Tuning the effective electron mass of Mo2TeSe3 (P3m1) by biaxial strain in the (0001) plane

For Mo2TeSe3 (P3m1), the aim is an effective electron mass of 0.70 mₑ within 0.01 mₑ, reached by varying the biaxial strain in the (0001) plane. The runs use PBE in GPAW 26.7.0. Before these calculations, the structures had been relaxed using PBE+D3(BJ). Runs can be carried out at -2.4, -1.2, 0 and +2.4 %, and at no other setting.

The opening run is made at 0 % and gives 0.52 mₑ. As the value falls short of the target and the direction of change is not yet known, a further run at -2.4 % is made. It yields 0.45 mₑ. The direction was wrong. A run on the other side, at +2.4 %, yields 0.70 mₑ. The target of 0.70 mₑ is thereby met within the tolerance, and the search ends after three runs.